**Control of change in volume per atom in GeSiC2 (P-6m2) by pressure**

This memo describes a search for the pressure at which GeSiC2 (P-6m2) has a change in volume per atom of -15.4 %, with a tolerance of 0.5 %. The calculations use rev-vdW-DF2 in VASP. Calculations are available only at the following settings: 2, 4, 6 and 8 GPa.

A first calculation at 2 GPa yields -6.0 %. The opening run was placed at the end of the range and returned a value above the target. This leaves candidate settings on one side only. The run at 6 GPa follows and yields -12.8 %. A straight line through the last two runs reaches the target at about 7.5 GPa. The nearest available setting is 8 GPa, which gives -15.3 %. The result is close enough to the target, and the search stops after three runs.

A summary of the runs, arranged in the order in which they were made, is given in the following table.

```
pressure (GPa)  change in volume (%)
2                               -6.0
6                              -12.8
8                              -15.3
```